Worked exercise: from a list of 16 crystals that contain barium, identify one with a mean nearest-neighbour distance of 2.154 Å, give or take 0.050 Å. The calculations use PET-MAD-S 1.6 in UPET and are done one by one.

The known mean atomic masses of the candidates are these.

| candidate | structure | mean atomic mass (u) |
|---|---|---|
| BaSi2 | I4_1/amd | 64.50 |
| Ba2SrSc2S6 | I4mm | 58.60 |
| BaLaCd10 | Pmmm | 116.69 |
| BaSrSn2Se6 | Imm2 | 93.62 |
| BaO2 | Pa-3 | 56.44 |
| Ba2HfNbO6 | P4/mmm | 64.21 |
| BaSO4 | Cmcm | 38.90 |
| BaPtPb | P-6m2 | 179.87 |
| Ba2CaAs2 | Cmc2_1 | 92.92 |
| BaCa2F6 | P-3m1 | 36.83 |
| BaSrZn2N2F2 | P4mm | 52.72 |
| BaLiH3 | cubic perovskite | 29.46 |
| Ba3PtO4 | I4/mmm | 83.88 |
| Ba2LaTaO6 | Fm-3m | 69.05 |
| Ba4HCl4F3 | I-42m | 62.43 |
| BaPbO3 | cubic perovskite | 78.51 |

Previous results for crystals that contain barium suggest that a higher mean atomic mass generally accompanies a larger mean nearest-neighbour distance. The choice of candidate is guided by this.

The search opens with Ba2SrSc2S6, which gives 2.621 Å. Since the value is too high, we choose BaLiH3, with a lower mean atomic mass of 29.46 u, and obtain 2.159 Å. That matches the target of 2.154 Å, so this crystal is the one sought.